### Finding the biaxial strain in the (0001) plane that gives MgGaInO4 (R3m) the density we want

The question was at which biaxial strain in the (0001) plane the density of MgGaInO4 (R3m) reaches 5.622 g/cm³, within 0.020 g/cm³. I answered it with PBEsol calculations in VASP 6.6.1. Only -3, -1.5, 0, +1.5 and +3 % are available as settings for these runs.

Starting at 0 %, the calculation gave 5.542 g/cm³. With the current value too low, and given that stretching a crystal usually lowers its density, the sensible next step was -3 %. It produced 5.723 g/cm³. A linear estimate from the last two runs gives about -1.3 %. Running at -1.5 %, the nearest setting available, gave 5.631 g/cm³. That was close enough, so the search ended after three runs.